A step-by-step search among crystals that contain silicon for a target band gap

The target is a band gap of 0.94 eV, with a tolerance of 0.20 eV. There are 8 crystals that contain silicon to choose from. We calculate them one at a time, with r2SCAN in the unnamed code.

We already know the mean nearest-neighbour distance for every candidate from earlier calculations. Here they are.

| candidate | structure | mean nearest-neighbour distance (Å) |
|---|---|---|
| VSiC2 | R3m | 1.90 |
| Li2SiF6 | P321 | 1.75 |
| Ti3MoSi4 | Pmm2 | 2.61 |
| Si4SnC5 | P3m1 | 1.90 |
| SiGe | zinc blende | 2.40 |
| Si2N2O | Cmc2_1 | 1.66 |
| HfSiO4 | F-43m | 1.67 |
| ZrSiC2 | P-4m2 | 2.00 |

For crystals that contain silicon, a larger mean nearest-neighbour distance mostly goes with a smaller band gap. Earlier results show this. It helps us pick the next candidate.

The first candidate is Li2SiF6. Its band gap comes out as 9.58 eV. The value lies above the target. The next candidate should have a larger mean nearest-neighbour distance. Ti3MoSi4 has 2.61 Å, and it gives 0.00 eV. This result is too low. So we pick a crystal with a smaller mean nearest-neighbour distance. We choose SiGe, whose mean nearest-neighbour distance is 2.40 Å. It gives 0.77 eV. This is the crystal we were looking for. The search stops here.